I sought, among 14 crystals of 5 elements, a crystal with a Young's modulus of 142.35 GPa within 7.00 GPa. The Young's modulus was computed with SevenNet-0 in SevenNet, one candidate at a time.

I begin with the formation energy of the candidates, known from earlier calculations and given in the table below.

| candidate | structure | formation energy (eV/atom) |
|---|---|---|
| BaSrTiNbO6 | Pmmm | −2.977 |
| YAl4Ga4InN10 | Pm | −0.591 |
| Mg3CdSiSnO8 | R3m | −2.219 |
| Ti2TaPd3SiGe2 | Pm | −0.679 |
| Al4B4Sb2AsP5 | P1 | −0.130 |
| Li2Pt4BiAsO8 | P4mm | −0.977 |
| BaSrHfTiO6 | Pmmm | −3.270 |
| Al2In4SbAs4P | P1 | −0.287 |
| MgAl2Ga2CdO8 | Imm2 | −2.312 |
| MgZnGeSnO6 | R3 | −1.852 |
| Hf2TiSnC2O2 | Pm | −1.428 |
| Sr4TaNbAl2O12 | I4/mmm | −2.997 |
| Y2Sc6AlInN10 | Pm | −1.567 |
| La2Sc4GaInN8 | Cmmm | −1.169 |

To choose among the candidates, I rely on a trend seen in earlier results for crystals of 5 elements: where the formation energy is higher, the Young's modulus is mostly lower. I began with MgAl2Ga2CdO8, for which the Young's modulus comes out as 163.81 GPa. As the value is too high, I went on to MgZnGeSnO6, whose formation energy of −1.852 eV/atom is higher. The calculation gives 143.72 GPa. I stop here, since this crystal meets the target of 142.35 GPa.